**Target density of BeNi (CsCl type) and the share of Be replaced by Al that yields it**

For BeNi (CsCl type), we vary the share of Be replaced by Al until the density matches 6.349 g/cm³ within 0.020 g/cm³. All runs use SevenNet-0 in SevenNet. The available settings are limited to 0, 33.3, 66.7 and 100 %.

The search begins at 33.3 %, which gives 6.112 g/cm³. The value falls short of the target. To find the direction, we run a second calculation at 66.7 %, which gives 5.971 g/cm³. The last step went the wrong way, so we move to 0 %, on the other side. This gives 6.362 g/cm³. This value is within the tolerance, which ends the search.